Among 10 crystals that contain aluminium, we look for a band gap of 2.85 eV, to within 0.10 eV, running r2SCAN in VASP for one candidate after another. Before the calculations, each structure was relaxed with PBEsol. Already known for every candidate is its mean atomic mass, given here.

<table>
<tr><th>candidate</th><th>mean atomic mass (u)</th></tr>
<tr><td>Al2Cd4AuIr (R3m)</td><td>111.60</td></tr>
<tr><td>Sc2Al3GaN6 (Cm)</td><td>27.05</td></tr>
<tr><td>K2NaAlF6 (Fm-3m)</td><td>24.22</td></tr>
<tr><td>AlNiCu (Pmmm)</td><td>49.74</td></tr>
<tr><td>ZnAlInO4 (Imma)</td><td>38.74</td></tr>
<tr><td>Al3GaSbAs3 (Ima2)</td><td>62.15</td></tr>
<tr><td>AlIn2P3 (I-4m2)</td><td>58.26</td></tr>
<tr><td>Al2Ga5SbAs6 (R3m)</td><td>69.56</td></tr>
<tr><td>YAl2InO6 (Cm)</td><td>35.37</td></tr>
<tr><td>Al4Ru3 (Cm)</td><td>58.73</td></tr>
</table>

Guiding the choice is a trend from earlier results for crystals that contain aluminium: those with a higher mean atomic mass mostly have a smaller band gap.

Starting with AlIn2P3 gives 1.85 eV. With the value too low, AlNiCu is tried next for its lower mean atomic mass of 49.74 u. Result: 0.00 eV. This time the rule fails: AlNiCu moves away from the target, so more than mean atomic mass is at play. The search proceeds. Since the result falls short of the target, K2NaAlF6 follows, with a lower mean atomic mass of 24.22 u, and yields 8.11 eV. From the last two results, a straight line points to a mean atomic mass near 40.77 u. Running ZnAlInO4, at 38.74 u, gives 2.82 eV. This crystal is the one sought, matching 2.85 eV. The search ends after four runs.